Screening of sheets that contain sulfur by ionisation energy

This section searches 10 sheets that contain sulfur for an ionisation energy of 6.69 eV, with a tolerance of 0.06 eV. Each candidate is calculated in turn with r2SCAN+D4 using VASP. Structural relaxation preceded these calculations and was performed with PBE+D3(BJ).

Earlier calculations give the band gap of each candidate, listed in the following table.

| candidate | form | band gap (eV) |
|---|---|---|
| Bi2Te2S | 3 layers | 0.614 |
| MgAl2S4 | single layer | 2.586 |
| Bi4Se5S | 2 layers | 0.750 |
| Ga2SeS | 4 layers | 1.834 |
| SI2O6 | 2 layers | 2.302 |
| InS | single layer | 2.335 |
| Sb2S3 | 3 layers | 0.544 |
| Bi2S3 | single layer | 1.456 |
| Al2SeS | turned 180°, Se over S | 2.133 |
| Bi4Te3S3 | 2 layers | 0.298 |

Earlier results for sheets that contain sulfur show that those with a larger band gap mostly have a higher ionisation energy. This guides the choice of candidates. The first candidate is Sb2S3, with an ionisation energy of 5.57 eV. Because the result is too low, Ga2SeS is calculated next. Its band gap of 1.834 eV is larger, and it yields 5.60 eV. This result is too low, so the next candidate has a larger band gap: InS, with 2.335 eV. It gives 6.69 eV. This crystal fulfils the condition, which concludes the search.